Which share of Se replaced by S brings the volume per atom of SrSe (rock salt) to 28.844 Å³, within 0.200 Å³? r2SCAN+D3(BJ) calculations in VASP give the answer. We can run at 0, 25, 50, 75 and 100 % only.

A first run at 75 % yields 28.006 Å³. That is too low, and one run does not show which way to go, so a second run follows at 25 %: 29.596 Å³. A straight line through the two latest runs hits the target at about 49 %. At 50 %, the nearest available setting, the result is 28.810 Å³. That is close enough to the target of 28.844 Å³, and the search stops after three runs.